## Search among crystals that contain sulfur for a given elastic constant C33

An elastic constant C33 of 33.5 GPa, with a tolerance of 8.0 GPa, is to be found among 11 crystals that contain sulfur. Each candidate is calculated separately with r2SCAN in VASP 6.6.1. Values of volume per atom known from earlier calculations are listed below for each candidate:

```
candidate  structure  volume per atom (Å³)
TiS           I4_1md                14.842
Hf2SN2         P-3m1                14.120
Cd3HgSeS3       P3m1                26.470
MgHgS2          R-3m                24.081
Cd2TeS          P3m1                30.193
HgPb2TeS2       P3m1                31.322
Hg2TeS         I-42d                30.527
GaHgSbS          R3m                27.583
MnS             R-3m                17.232
ScCdPS           R3m                25.691
GaInAg2S4      I-42m                22.932
```

Earlier results for crystals that contain sulfur indicate that those with a larger volume per atom mostly have a lower elastic constant C33, and the choice was guided by this.

For MgHgS2, taken as the first candidate, 209.1 GPa is obtained.

To bring the result down, HgPb2TeS2 was tried, having a larger volume per atom of 31.322 Å³. It gives 28.8 GPa.

This crystal meets the tolerance and is the one that was looked for.